Target: band gap equal to 5.1 eV within 0.1 eV, among 9 crystals that contain lithium. Method HSE06@PBE, code GPAW 26.7.0, one candidate per run. The structures had been relaxed with PBEsol beforehand. The table lists the candidates and their mean atomic mass, which is known in advance.

```
candidate     structure  mean atomic mass (u)
LiLaTe2O8           I-4                  44.1
Li2NbAgS4         P-42m                  42.9
NaLiSe     half-Heusler                  36.3
LiAg3H4F8          R-3m                  30.4
Rb2LiMoF6         Fm-3m                  38.8
RbLiI2           P4/mmm                  86.6
LiNbO2         P6_3/mmc                  33.0
Li8GeO6          P6_3cm                  14.9
NaLi7F8           Fm-3m                  14.0
```

Among crystals that contain lithium, a higher mean atomic mass has mostly gone with a smaller band gap in earlier results, so the search uses that.

The first run, for LiNbO2, gives 2.4 eV. Below target, so the next candidate has a lower mean atomic mass: NaLi7F8 at 14.0 u. It gives 10.7 eV. A linear estimate through the last two runs gives about 26.8 u in mean atomic mass. The closest candidate not yet run is LiAg3H4F8, at 30.4 u. It gives 3.8 eV. Too low. Moving to a lower mean atomic mass, I ran Li8GeO6 (mean atomic mass 14.9 u) and got 5.4 eV. Result after four runs: no hit. Based on the values so far and the search rule, the crystal being sought should have a mean atomic mass between 14.9 u and 30.4 u, but none of the untried candidates falls in that range. Closest was Li8GeO6 at 5.4 eV.